Which of 9 crystals of four elements has a formation energy of -2.5733 eV/atom, to within 0.0900 eV/atom? To answer this, the formation energy is calculated for individual candidates in turn, using PBE in the unnamed plane-wave code. Known values of the mean atomic mass for the candidates are as follows.

```
candidate,mean atomic mass (u)
La2ScAl3O9 (P-3m1),36.5
Ba2NbGaO6 (Pmm2),53.3
CuAgAs2S2 (Pmn2_1),64.2
FeCuRh2F12 (P-1),34.6
ZrNbWN3 (I4mm),68.3
ZrHf6TiN8 (Cm),82.6
TaWMoN3 (R3),83.8
Cd3Hg2SeS4 (R3m),94.6
SrCa2Cu3O6 (Cmmm),37.9
```

The selection relies on a trend seen in earlier results for crystals of four elements: those with a higher mean atomic mass mostly have a higher formation energy.

The first candidate is La2ScAl3O9, whose formation energy comes out as -3.1073 eV/atom.

The result lies below the target, so Ba2NbGaO6 is taken next because of its higher mean atomic mass of 53.3 u. It gives -2.6189 eV/atom.

This crystal meets the target of -2.5733 eV/atom within the tolerance and is the one sought.